The question addressed here is which of 10 crystals of two elements has a maximum instantaneous d-shell moment of 3.671 μB, within 0.080 μB. The maximum instantaneous d-shell moment is calculated with PBEsol+DMFT in w2dynamics 1.1.5 on the bands of Quantum ESPRESSO 7.5, one candidate at a time. Prior to these calculations, all structures were relaxed with r2SCAN. The DMFT results are for the paramagnetic state at 600 K. For each candidate, the maximum lasting d-shell moment has been obtained in earlier calculations. These values are as follows.

```
candidate           max. lasting moment of a d shell (μB)
V2Se3 (R-3c)                                          1.3
Pd4W (I4/m)                                           0.0
Ti2N (I4_1/amd)                                       0.1
NbB2 (I4_1/amd)                                       0.1
Mn3Si (Cu3Au type)                                    2.4
MnNi3 (I4/mmm)                                        3.4
CrB2 (P6/mmm)                                         1.1
Nb3W5 (Im-3m)                                         0.0
Ti2S (P6_3/mmc)                                       0.1
MnNi3 (Cu3Au type)                                    3.4
```

Within crystals of two elements, earlier results show a larger maximum instantaneous d-shell moment mostly accompanying a larger maximum lasting d-shell moment, which guides the selection. Starting with V2Se3, the calculation gives a maximum instantaneous d-shell moment of 2.178 μB. With the value too low, MnNi3 (Cu3Au type) is chosen next for its larger maximum lasting d-shell moment of 3.4 μB. Its result is 3.627 μB. The search is complete, since this crystal meets the target, 3.671 μB.